The aim is to find which of 11 crystals that contain phosphorus has a Young's modulus of 65.1 GPa, to within 1.0 GPa. The Young's modulus is calculated for one candidate at a time with GFN1-xTB in tblite. Earlier calculations give the following volume per atom for the candidates:

```json
[
  {"candidate": "GaIn4AsP4", "structure": "Imm2", "volume per atom (Å³)": 25.76},
  {"candidate": "Al5AsP3N", "structure": "Cm", "volume per atom (Å³)": 19.42},
  {"candidate": "AlGa3In6P10", "structure": "C2", "volume per atom (Å³)": 24.49},
  {"candidate": "AlGa3InAs3P2", "structure": "Cm", "volume per atom (Å³)": 23.22},
  {"candidate": "Al6SbAsP4", "structure": "Pm", "volume per atom (Å³)": 21.90},
  {"candidate": "Al4Ga4SbP7", "structure": "Pm", "volume per atom (Å³)": 22.53},
  {"candidate": "ScAl4Ga2InP8", "structure": "Pm", "volume per atom (Å³)": 22.03},
  {"candidate": "Al7GaP8", "structure": "Pm", "volume per atom (Å³)": 21.57},
  {"candidate": "Al8As4P3N", "structure": "R3m", "volume per atom (Å³)": 20.27},
  {"candidate": "AlGa2BiP4", "structure": "Pm", "volume per atom (Å³)": 22.92},
  {"candidate": "AlGa2As2P", "structure": "P1", "volume per atom (Å³)": 22.78}
]
```

The choice is guided by earlier results for crystals that contain phosphorus: in these, the Young's modulus is mostly lower where the volume per atom is larger.

Starting with AlGa2BiP4, the result is 76.0 GPa. As the result is too high, the search moves to a larger volume per atom, choosing AlGa3In6P10 (24.49 Å³). This gives 80.0 GPa. Contrary to the rule of thumb, AlGa3In6P10 takes the value further from the target. Evidently the volume per atom is not the only factor. As the result is too high, the search moves to a larger volume per atom, choosing GaIn4AsP4 (25.76 Å³). This gives 65.5 GPa. This crystal is therefore the one that was looked for, and no further candidates need checking.